The mean nearest-neighbour distance of Re (hcp) as a function of biaxial strain in the (11-20) plane

For Re (hcp), which biaxial strain in the (11-20) plane brings the mean nearest-neighbour distance to 2.7167 Å, give or take 0.0020 Å? We find out by running PBE in VASP. Calculations can be done at 0, +1, +2 and +3 % and at no other settings.

Starting at 0 %, we obtain 2.7541 Å. We started at the edge of the range and landed too high. From here the search can only go one way, so we try +1 %. This gives 2.7525 Å. That step went the right way but not far enough, so we go further, to +2 %. It gives 2.7334 Å. The last two runs, joined by a straight line, point to roughly +2.9 %. We take +3 %, the nearest option, which gives 2.7154 Å. This lands close enough to 2.7167 Å, and we stop.